Among 15 crystals that contain potassium, a crystal with a formation energy of -1.69 eV/atom, to within 0.10 eV/atom, was sought. Candidates were calculated one after another with LDA, using SIESTA 5.4.2.

Earlier calculations had already provided the mean nearest-neighbour distance for each candidate, as shown below.

| candidate | mean nearest-neighbour distance (Å) |
|---|---|
| K2MgF4 (I4/mmm) | 2.125 |
| KYNb2O6 (I-42m) | 2.102 |
| K2TaBiO6 (P4/mmm) | 2.167 |
| K2SiO3 (Cmcm) | 2.014 |
| KTiSeO (Pmm2) | 2.212 |
| KAg2Cl3 (Immm) | 2.679 |
| KNaTaNbO6 (Pmmm) | 2.128 |
| K4Mg4Sb3As (I4mm) | 3.017 |
| KGaSeO (Pmm2) | 2.199 |
| K2TaNbO6 (P4/mmm) | 2.139 |
| K2ZnHgAs2 (P-6m2) | 2.838 |
| K2BaS2 (P-3m1) | 3.039 |
| K2TaSbO6 (P4/mmm) | 2.136 |
| K4SiSnO6 (P2_1/m) | 2.059 |
| KMg2GaS4 (I-42m) | 2.408 |

Earlier results for crystals that contain potassium showed that those with a larger mean nearest-neighbour distance mostly had a higher formation energy, and this guided the choice of candidates. The search began with K2TaSbO6, which gave a formation energy of -2.47 eV/atom. As the value fell short of the target, the next candidate was KMg2GaS4, whose mean nearest-neighbour distance was larger at 2.408 Å. The result was -1.33 eV/atom. By a linear estimate from the two latest results, the target corresponds to a mean nearest-neighbour distance of about 2.322 Å. The closest remaining candidate, KTiSeO at 2.212 Å, yielded -1.77 eV/atom. This crystal satisfied the requirement of -1.69 eV/atom, and the search closed after three runs.